Effective hole mass as the selection criterion among crystals that contain yttrium

The aim was to find which of 14 crystals that contain yttrium had an effective hole mass of 0.44 mₑ, within 0.06 mₑ. The effective hole mass was calculated for one candidate at a time with PBE in VASP 6.6.1.

The band gap of each candidate was known from earlier calculations and is listed below.

| candidate | structure | band gap (eV) |
|---|---|---|
| YAgO2 | R-3m | 1.1 |
| YSc2InN4 | P4/mmm | 0.3 |
| Y2ZnSe4 | I-42m | 1.5 |
| Y4MgZnSe8 | F-43m | 0.7 |
| YSc2In2N5 | I4mm | 0.7 |
| Y3ScAl6In2N12 | P31m | 1.8 |
| Y2GaInN4 | Cm | 0.8 |
| Y3SiBrN4 | P-43m | 1.9 |
| YAl4N5 | R-3m | 0.4 |
| YSc2GaN4 | I-4m2 | 0.7 |
| Y2ScBN4 | Cm | 1.6 |
| Y3Al2BN6 | P3m1 | 1.7 |
| Y6ScInN8 | R-3m | 0.4 |
| YGa2BN4 | Pm | 0.9 |

Earlier data on crystals that contain yttrium linked a larger band gap with a larger effective hole mass in most cases. This relation, limited to crystals that contain yttrium, directed the search. The first candidate was Y3SiBrN4, with a calculated effective hole mass of 1.28 mₑ. Too high. A smaller band gap was sought, and YAgO2, at 1.1 eV, gave 1.22 mₑ. Above target, so the search moved to a smaller band gap: Y4MgZnSe8 (0.7 eV) gave 0.41 mₑ. With this result inside the tolerance, the crystal was identified and no further candidates were examined. The search used three runs.